Finding the biaxial strain in the (110) plane that gives MoSiGe (I4mm) a target in-plane stress

Using MACE-MPA-0 in MACE 0.3.16, the biaxial strain in the (110) plane was adjusted from run to run to bring the in-plane stress of MoSiGe (I4mm) to -9.92 GPa, within 1.00 GPa. The available settings are limited to -2.4, -1.2, +1.2 and +2.4 %.

The search begins at -1.2 %, which yields -6.07 GPa. The value so far is too high. Since more stretching needs more tensile stress, the next run used -2.4 %, which gave -13.26 GPa. No setting meets the target. The results for the neighbouring settings -2.4 % and -1.2 % lie either side of -9.92 GPa, but neither falls within the tolerance. The closer of the two is -2.4 %, at -13.26 GPa, and a straight line between them reaches -9.92 GPa at about -1.8 %.